We want the pressure at which V2CuS4 (spinel) has a volume per atom of 15.27 Å³, to within 0.06 Å³. The runs below use PBEsol in GPAW 26.7.0. For this question, the choice is limited to 0, 1.5, 4.5 and 6 GPa, since those are the only settings at which runs are possible.

A first calculation at 0 GPa returns 16.49 Å³. The current value is too high, and pressure lowers the volume per atom. This points to 4.5 GPa as the next setting. The run gives 15.45 Å³. The last step went the right way but not far enough. Going further, to 6 GPa, gives 15.29 Å³. This is acceptably close to the target of 15.27 Å³, so the search is complete.